We look for the pressure that brings the lattice parameter a of LiCd2Ge (F-43m) to 6.70 Å (tolerance 0.01 Å), calculating with PBE in GPAW. Settings available for runs: 0, 1.5, 3 and 4.5 GPa. Intermediate values are not covered.

At 0 GPa, the calculation gives 6.84 Å. Pressure usually shortens the lattice parameters. With the value so far too high, the search continues at 3 GPa, which yields 6.72 Å. This moves toward the target without reaching it. Going on to 4.5 GPa gives 6.67 Å. Between 3 GPa and 4.5 GPa there is no further setting, and the target 6.70 Å lies between their results. Neither is within the tolerance. The closest result is 6.72 Å, from 3 GPa. Interpolating linearly, the target would be met at about 3.6 GPa.